At which biaxial strain in the (111) plane does the product of resistivity and mean free path of ScGa3 (Cu3Au type) come to 9.4 ×10⁻¹⁶ Ω m², within 0.1 ×10⁻¹⁶ Ω m²? Calculations with r2SCAN in the unnamed plane-wave code are used to answer this. Calculations are available only at the following settings: -2.25, -1.5, -0.75 and 0 %.

The search begins at 0 %, which gives 8.9 ×10⁻¹⁶ Ω m². With the first value too low at an end of the available range, all remaining settings lie on one side of it. Next comes -0.75 %, at which the result is 9.2 ×10⁻¹⁶ Ω m².

A linear estimate from the last two runs puts the target at about -1.25 %. The closest setting available is -1.5 %, and it gives 9.4 ×10⁻¹⁶ Ω m². This value is acceptable, being within the tolerance, and the search concludes with three runs in all.

For reference, the runs described above are tabulated here in the order in which they were performed.

| strain (%) | resistivity × mean free path (×10⁻¹⁶ Ω m²) |
|---|---|
| 0 | 8.9 |
| -0.75 | 9.2 |
| -1.5 | 9.4 |